**A search over thickness of a film with (10-10) faces for a given minimum direct gap in ZnSe (wurtzite)**

At what thickness of a film with (10-10) faces does the minimum direct gap of ZnSe (wurtzite) come to 1.88 eV, within 0.05 eV? Calculations with PBEsol in GPAW will settle this. The structures used here were not relaxed with the same method. They had been relaxed earlier with r2SCAN. The calculations are limited to a fixed set of settings, namely 3.5, 6.9, 10.4 and 13.8 Å, and no values in between are available.

The first run, at 10.4 Å, gives 1.70 eV. The value is below the target. With a single point the direction is not yet known, so a second run follows at 3.5 Å. It gives 2.51 eV. The runs at 3.5 Å and 10.4 Å fall on either side of the target. So 6.9 Å is next, and it yields 1.90 eV. That lies within the tolerance of the target, so the search ends here.